A defect formation energy of 5.234 eV, to within 0.400 eV, is sought among 10 point defects in crystals that contain fluorine. One candidate at a time is calculated with r2SCAN+rVV10 in the unnamed plane-wave code. In the following table, the maximum shift of a host atom known from earlier calculations is shown for each candidate.

| candidate | crystal structure | defect | max. shift of a host atom (Å) |
|---|---|---|---|
| CdPbPF | P4/nmm | Pb vacancy, cell of 31 atoms | 0.190 |
| Cs2SiF6 | Fm-3m | Cs vacancy, cell of 35 atoms | 0.061 |
| PdF5 | C2/c | H interstitial, cell of 37 atoms | 0.350 |
| NbFeF6 | Fm-3m | Nb vacancy, cell of 31 atoms | 0.236 |
| BaAlGeF | P4/nmm | Cu interstitial, cell of 33 atoms | 0.432 |
| KMgF3 | cubic perovskite | Li interstitial, cell of 41 atoms | 0.350 |
| RbMgF3 | cubic perovskite | Rb vacancy, cell of 39 atoms | 0.047 |
| KNiF3 | cubic perovskite | K vacancy, cell of 39 atoms | 0.067 |
| LaOF | R-3m | F vacancy, cell of 23 atoms | 0.021 |
| ZrVF6 | Fm-3m | F interstitial, cell of 33 atoms | 0.481 |

Among point defects in crystals that contain fluorine, those with a larger maximum shift of a host atom have mostly been found to have a lower defect formation energy. The choice is guided accordingly.

The search is begun with the H interstitial in PdF5, for which −3.314 eV is obtained. Since the result is too low, a smaller maximum shift of a host atom is required. The candidate the F vacancy in LaOF (0.021 Å) gives 6.766 eV. By a straight line through the last two points, the target lies near a maximum shift of a host atom of 0.071 Å. The K vacancy in KNiF3, with 0.067 Å, comes closest and gives 5.510 eV. The crystal looked for is thus identified, its result matching the target of 5.234 eV.